## Finding the strain along [001] under uniaxial stress that gives FeNi (P4/mmm) the wanted transverse strain

We look for the strain along [001] under uniaxial stress at which FeNi (P4/mmm) has a transverse strain of -0.59 %, within 0.06 %, and run PBE calculations in GPAW to find it. We pick the answer from -1.6, -0.8, +0.8 and +1.6 %, because those are the only settings we can run.

We start at -0.8 % and get 0.30 %. The current value is too high. Physics tells us that a crystal that is stretched in one direction usually shrinks across it. On that basis we pick +0.8 % next and get -0.29 %.

A straight line through the last two points meets the target at roughly +1.61 %. At +1.6 %, the nearest setting, we get -0.56 %. The result falls within the tolerance, and we stop after three runs.

For reference, the next table shows each run from this page in the order in which it was made.

| strain (%) | transverse strain (%) |
|---|---|
| -0.8 | 0.30 |
| 0.8 | -0.29 |
| 1.6 | -0.56 |